Finding the strain along [111] under uniaxial stress that gives ZnTe (zinc blende) a chosen minimum direct gap

What strain along [111] under uniaxial stress brings the minimum direct gap of ZnTe (zinc blende) to 0.986 eV? We accept anything within 0.004 eV and find it with LDA calculations in Elk 10.4.9. We took the structures as relaxed with r2SCAN and did not relax them again. Keep in mind that runs are possible only at 0, +0.5, +1 and +1.5 %, and at no other setting.

A first run at +1.5 % gives 0.907 eV. Starting at the edge of the available settings gave a value below what we want. Nothing lies past that edge, so the search can only continue inward, with +0.5 %. That run gives 0.962 eV. From the last two runs, a linear estimate says about +0.06 %. We go to 0 %, as close as we can get, and the result is 0.988 eV. That is within the tolerance, and the search stops after three runs.